### A wanted ionisation energy sought among films with (11-20) faces

Calculations with PBE+D3(BJ) in GPAW are made for one candidate at a time, to find which of 11 films with (11-20) faces has an ionisation energy of 6.0 eV within 0.1 eV. The crystal structures had been relaxed beforehand with PBEsol. Earlier calculations give the following values of the band gap for the candidates.

| candidate | crystal structure | film | band gap (eV) |
|---|---|---|---|
| MgZnSe2(11-20) | R3m | 8.2 Å | 2.3 |
| AlGaSbP(11-20) | P3m1 | 8.2 Å | 1.2 |
| LiSbTe2(11-20) | R-3m | 4.3 Å | 1.2 |
| LiInTe2(11-20) | P3m1 | 9.0 Å | 1.1 |
| InBP2(11-20) | R3m | 7.3 Å | 0.6 |
| GaAgTeSe(11-20) | P3m1 | 3.8 Å | 1.8 |
| NaBiS2(11-20) | R-3m | 8.0 Å | 1.8 |
| GaAlP2(11-20) | P3m1 | 3.8 Å | 2.1 |
| Ca2BrCl3(11-20) | P-6m2 | 11.8 Å | 4.1 |
| BaPbH6(11-20) | R-3m | 10.9 Å | 0.3 |
| AlInP2(11-20) | R3m | 10.0 Å | 1.1 |

The choice is guided by earlier results for films with (11-20) faces, in which those with a larger band gap mostly have a higher ionisation energy.

As the first candidate, InBP2(11-20) is calculated, and its ionisation energy comes out as 5.0 eV.

The value lies below the target. The next candidate, MgZnSe2(11-20), has a larger band gap (2.3 eV) and yields 6.0 eV.

With this result, the search is concluded. This crystal meets the target.